Search over thickness of a film with (001) faces for W2Mo (I4/mmm). Target density of states near the Fermi level: 0.94 states/eV per atom within 0.06 states/eV per atom. Each run is a PBEsol calculation in GPAW 26.7.0. The choice is limited to 4.7, 9.5, 14.2 and 18.9 Å. Runs at other settings are not possible.

The first run is at 14.2 Å. It gives 0.81 states/eV per atom. This is too low. One run does not show which way to go, so a second run is made at 4.7 Å. It gives 1.96 states/eV per atom. 4.7 Å and 14.2 Å bracket the target. So 9.5 Å is tried next. Result: 0.98 states/eV per atom. Target met: 9.5 Å gives 0.98 states/eV per atom. Runs made: three runs.